This section finds the share of Pb replaced by Ge giving BaPb3 (R-3m) a density of 7.1 g/cm³, within 0.2 g/cm³, using PET-OMAD-S calculations in UPET. Calculations are available only at 0, 22.2, 66.7, 77.8 and 100 %.

The first run, at 22.2 %, gives 8.9 g/cm³. The value is above the target, and the direction of change is not yet known. A second run at 0 % gives 9.6 g/cm³. A linear estimate based on the last two runs gives 79 %. The closest available setting is 77.8 %. It yields 7.0 g/cm³. The result matches 7.1 g/cm³ within the tolerance. The search ends after three runs.